Exercise: choosing among crystals of four elements by formation energy

Find, among 12 crystals of four elements, one with a formation energy of −2.5326 eV/atom within 0.0900 eV/atom. Each candidate is calculated in turn with PBE in VASP 6.6.1.

Below, mean nearest-neighbour distance for each candidate, taken from earlier calculations.

| candidate | structure | mean nearest-neighbour distance (Å) |
|---|---|---|
| La2PdSiO6 | P4/mmm | 2.0276 |
| Zr2VIr3Si3 | Amm2 | 2.5234 |
| TaNb2VC4 | R3m | 2.1927 |
| K2MnAgF6 | Fm-3m | 2.2244 |
| Ge3SnTe2S2 | Pm | 2.6543 |
| LaAlNiSb | Pmn2_1 | 2.6963 |
| LuNiAg2O4 | C2/m | 2.0375 |
| Ag4GeCS6 | Cm | 2.1311 |
| CrCo2ReP2 | Pmn2_1 | 2.2604 |
| LiFe6Ge3Sn | R3m | 2.4815 |
| Sc3Al2GaN6 | C2/m | 2.1303 |
| LiSiBO4 | I-4 | 1.5849 |

Guide: in earlier results for crystals of four elements, the formation energy is mostly higher where the mean nearest-neighbour distance is larger. Candidate 1 is Zr2VIr3Si3, which gives −0.9402 eV/atom. Since the value is too high, La2PdSiO6 follows, its mean nearest-neighbour distance being smaller at 2.0276 Å. It yields −2.3832 eV/atom. To bring the value down, we choose a smaller mean nearest-neighbour distance. LiSiBO4 has 1.5849 Å and gives −2.5891 eV/atom. The search ends here: this crystal is the one sought, after three runs.